# Screening crystals of four elements for a wanted maximum zone-centre phonon frequency without LO shift

The question here is which of 10 crystals of four elements has a maximum zone-centre phonon frequency without LO shift of 481 cm⁻¹, within 20 cm⁻¹. We calculate the maximum zone-centre phonon frequency without LO shift for one candidate at a time with LDA in VASP 6.6.1.

Earlier calculations give the volume per atom for each candidate:

```
candidate           volume per atom (Å³)
AlGaSbAs (P3m1)                    25.13
Ca2TiSnO6 (I4/m)                   11.49
MgZrTlIr (F-43m)                   17.61
BeCdTeSe (Pmm2)                    24.15
CsSnI2Br (P4/mmm)                  41.77
ZrTiSn2O6 (P4mm)                   12.94
YScAl2N4 (P2/m)                    10.32
Ba2CuHgO4 (P4/mmm)                 17.11
ZrHfSi2O8 (I-4m2)                  10.60
AlCuSeS (R3m)                      19.23
```

To choose among the candidates, we lean on earlier results for crystals of four elements. In those, a larger volume per atom mostly came with a lower maximum zone-centre phonon frequency without LO shift.

Starting with ZrTiSn2O6, we get 830 cm⁻¹.

Too high, so the next candidate should have a larger volume per atom. We take AlGaSbAs (25.13 Å³) and get 329 cm⁻¹.

A linear estimate based on the last two results lands at a volume per atom of about 21.43 Å³. The nearest remaining candidate, AlCuSeS (19.23 Å³), gives 528 cm⁻¹.

The result is above the target, so we move to a larger volume per atom and try BeCdTeSe, at 24.15 Å³. It gives 471 cm⁻¹.

This is close enough to the target of 481 cm⁻¹, so the search ends with this crystal after four runs.